Which of 14 crystals of four elements has a formation energy of -0.902 eV/atom, within 0.100 eV/atom? The formation energy is calculated for one candidate at a time with PBE in VASP. Earlier calculations give the mean nearest-neighbour distance of each candidate, as listed below.

| candidate | structure | mean nearest-neighbour distance (Å) |
|---|---|---|
| CaHfTeO2 | I4mm | 2.37 |
| Ni3CuAg2Sn2 | Pmm2 | 2.64 |
| Ti3NiPd4Si8 | Pm | 2.44 |
| Cs2ZrAsP | Immm | 2.99 |
| GaIn2Sb2P | P3m1 | 2.65 |
| Mo3GeSnC3 | P3m1 | 2.10 |
| AlGa2In3P6 | Pm | 2.45 |
| Zr4Al2CN | P-3m1 | 2.46 |
| Mg2SiSnO6 | Cm | 1.88 |
| MgCd2SeS2 | P3m1 | 2.55 |
| ZrTa2Si4Ge2 | C2 | 2.65 |
| Ca2ZrRuO6 | C2/m | 2.08 |
| Lu2HfSiO7 | Cm | 1.86 |
| CdPb2SeS2 | P3m1 | 2.91 |

Among crystals of four elements, a larger mean nearest-neighbour distance mostly goes with a higher formation energy, as earlier results show. We use this to choose among the candidates. Starting with Ca2ZrRuO6, we obtain -2.551 eV/atom. Too low. Following the rule of thumb, we pick MgCd2SeS2, with a larger mean nearest-neighbour distance of 2.55 Å. The result is -0.858 eV/atom. This crystal meets the target of -0.902 eV/atom within the tolerance. The search ends here, after two runs.